The following runs, performed with PBEsol in VASP, seek the shear strain between [100] and [001] that brings the maximum zone-centre phonon frequency without LO shift of Be2PtRu (P4/mmm) to 508 cm⁻¹, with a tolerance of 1 cm⁻¹. Calculations are available only at the following settings: 0, +1.2, +2.4 and +3.6 %.

The first run, at 0 %, gives 505 cm⁻¹.

At the extreme setting used first, the value was too low. This leaves only the settings on one side to be tried. The run at +2.4 % gives 514 cm⁻¹.

Linear estimation from the two latest results suggests a setting of about +0.8 %. The nearest one available, +1.2 %, returns 508 cm⁻¹.

This value meets the target of 508 cm⁻¹ within the tolerance, which concludes the search.